Searching crystals of space group F-43m that contain silicon for a target mean nearest-neighbour distance

To find a crystal with a mean nearest-neighbour distance of 2.42 Å within 0.03 Å among 10 crystals of space group F-43m that contain silicon, candidates are calculated one after another with PBEsol in Quantum ESPRESSO 7.5.

Each candidate comes with a known mean atomic mass, listed here.

```
candidate  mean atomic mass (u)
Mn2CoSi                    49.2
SnSiO4                     35.1
Zn4SiSnO8                  38.3
Mn2NiSi                    49.2
Si8Ge7C                    46.6
SiGe5N8                    35.9
BeFeCoSi                   38.0
ZnCoRuSi                   63.4
HfSiO4                     45.1
Mg4SiPbO8                  32.9
```

For crystals of space group F-43m that contain silicon, earlier results link a higher mean atomic mass with a larger mean nearest-neighbour distance in most cases, which indicates where to look next.

1. The search opens with HfSiO4, at 1.68 Å.
2. With the result below the target, the search moves to a higher mean atomic mass and takes ZnCoRuSi (63.4 u), which gives 2.48 Å.
3. Since the result exceeds the target, the next choice is Mn2CoSi, whose mean atomic mass of 49.2 u is lower. It yields 2.40 Å.

This is the crystal sought, and the search ends.